Reaching a target bulk modulus in Al6As5P (Pm) by varying the share of As replaced by Sb

The question: at which share of As replaced by Sb does the bulk modulus of Al6As5P (Pm) reach 55.26 GPa, within 0.50 GPa? Calculations with PET-OMat-S in UPET answer it. Only the settings 40, 60, 80 and 100 % are open to us.

We begin at 60 %. The result is 58.47 GPa. We are above the target. To learn the direction, a second run is needed. At 100 % it gives 52.16 GPa. Draw a straight line through the last two results. It meets the target near 80 %. We run the nearest setting, 80 %, and get 55.17 GPa. This falls within the tolerance. No further runs are needed.